The task is to find which of 10 crystals that contain nitrogen has a density of 10.61 g/cm³, to within 0.20 g/cm³. The density is calculated for one candidate at a time with PET-OMat-S in UPET 0.3.1.

Known values of mean atomic mass for the candidates are as follows.

| candidate | structure | mean atomic mass (u) |
|---|---|---|
| Hf5PCN3 | Cm | 98 |
| CrAlMo4N6 | R3 | 46 |
| TaNbV2N4 | Pmm2 | 54 |
| NbNO | I4_1md | 41 |
| Sc5In2N7 | I4/mmm | 39 |
| ZrNbCN | Pmmm | 53 |
| TaVCN | P31m | 64 |
| Zr3CN | R3c | 60 |
| ScIn5N6 | P31m | 59 |
| Nb5MoN6 | P-6m2 | 54 |

Among crystals that contain nitrogen, a higher mean atomic mass has generally gone with a higher density in earlier results, and the search is steered accordingly.

ZrNbCN was calculated first and gives 7.34 g/cm³. Next comes TaVCN, chosen for its higher mean atomic mass of 64 u because the last result was too low, and it yields 10.58 g/cm³. This is the crystal sought, and the search ends after two runs.